This section describes a search for the biaxial strain in the (001) plane that brings the density of ZnCdSe2 (Cm) to 5.57 g/cm³, with a tolerance of 0.01 g/cm³. All runs use PBEsol in VASP. No setting other than -2.4, -1.6, -0.8 and 0 % can be used in a run.

The first run is made at 0 % and gives 5.53 g/cm³. The next setting is −1.6 %, since the value so far is too low and stretching a crystal usually lowers its density. The run with −1.6 % returns 5.61 g/cm³. From a linear estimate based on the last two results, the target is expected near −0.80 %. The closest setting that can be used is −0.8 %, where 5.57 g/cm³ is obtained. This result is accepted as within the tolerance, and the search is concluded.